This entry searches 16 crystals of space group Pm-3m that contain oxygen for one whose density is 6.773 g/cm³ to within 0.300 g/cm³. Candidates are calculated one after another with PBEsol, using SIESTA 5.4.2.

What is known beforehand is the mean atomic mass of each candidate, as given below.

```
candidate  mean atomic mass (u)
Ca3CO                      29.6
Ca3SnO                     51.0
Lu4O                      143.2
MgCu3O4                    34.9
Sc4O                       39.2
La3AlO                     91.9
Sc3InO                     53.1
WO                         99.9
MgZn3O4                    35.6
MgCd3O4                    53.2
La4O                      114.3
Ba3PbO                    127.0
Ba3GeO                    100.1
Ca3GeO                     41.8
Mg3CdO4                    31.2
Mg3CuO4                    25.1
```

The choice is guided by earlier results for crystals of space group Pm-3m that contain oxygen, in which the mean atomic mass and the density mostly rise together. The calculation for MgZn3O4, the first candidate, yields a density of 6.114 g/cm³. As the result is too low, the search moves to a higher mean atomic mass and takes Ca3GeO (41.8 u), which comes out at 3.379 g/cm³. The rule of thumb fails for Ca3GeO, whose result lies further from the target than before. Evidently the mean atomic mass is not the only factor, and the search proceeds. Since the result lies below the target, the next candidate should have a higher mean atomic mass. The crystal La3AlO, with 91.9 u, gives 6.125 g/cm³. The last two results, taken on a straight line, point to a mean atomic mass of about 103.7 u, so Ba3GeO is chosen, whose mean atomic mass of 100.1 u is closest among those left. It gives 5.499 g/cm³. Contrary to the rule of thumb, Ba3GeO took the result further from the target, which shows that the mean atomic mass does not decide the matter alone. The search goes on. To bring the result up, a crystal with a higher mean atomic mass is needed, and La4O, with a mean atomic mass of 114.3 u, gives 7.065 g/cm³. The value is close enough to the target of 6.773 g/cm³, so the search ends with this crystal.